To find out which pressure brought the volume per atom of Li2Mn3GaO8 (R-3m) to 9.598 Å³ (within 0.040 Å³), I did a series of calculations in VASP 6.6.1 with r2SCAN. The set of settings open to calculation was 0, 4, 8, 12 and 16 GPa, and nothing else.

I started at 12 GPa, which gave 8.981 Å³. Since pressure lowers the volume per atom and the current value was too low, the next run went to 8 GPa. That run gave 9.164 Å³. A linear estimate from the previous two points gave about -1.5 GPa. I ran the nearest available setting, 0 GPa, which gave 9.614 Å³. With that run inside the tolerance, the search was complete after three runs.